# Ti2CN (P-3m1): finding the strain along [0001] under uniaxial stress that gives a chosen mean nearest-neighbour distance

Which strain along [0001] under uniaxial stress puts the mean nearest-neighbour distance of Ti2CN (P-3m1) at 2.1352 Å, within 0.0007 Å? Calculations with GFN1-xTB in tblite 0.8.0 settle it. Runs are only available at 0, +0.75, +1.5 and +2.25 %.

Starting at 0 %: 2.1301 Å. Stretching a crystal usually moves its atoms apart. With the current value too low, that points to +1.5 %, and the run there gives 2.1371 Å. A linear estimate from the last two runs points to about +1.09 %, so I ran the nearest setting, +0.75 %: 2.1336 Å. The target of 2.1352 Å lies between the results for +0.75 % and +1.5 %, which are adjacent settings, yet neither is within the tolerance. +0.75 % comes closest at 2.1336 Å. Linear interpolation puts the crossing near +1.09 %.